At which biaxial strain in its plane does the film height of WMoSe2S2 (single layer) come to 3.412 Å, within 0.004 Å? Calculations with PBE in the unnamed code answer this. You may choose from 0, +0.8, +1.6 and +3.2 %, and no other settings are possible.

At 0 %, the first run gives 3.455 Å.

Since the starting setting was an extreme one and its result came out too high, the search can only move in one direction. Trying +0.8 % gives 3.434 Å.

Next, a linear estimate from the last two runs gives about +1.64 %, so the run is made at +1.6 %. It gives 3.414 Å.

This result lies within the tolerance, and the search ends here.

In the table that follows, the runs described above are given in the same order as they were run.

<table>
<tr><th>strain (%)</th><th>height (Å)</th></tr>
<tr><td>0</td><td>3.455</td></tr>
<tr><td>0.8</td><td>3.434</td></tr>
<tr><td>1.6</td><td>3.414</td></tr>
</table>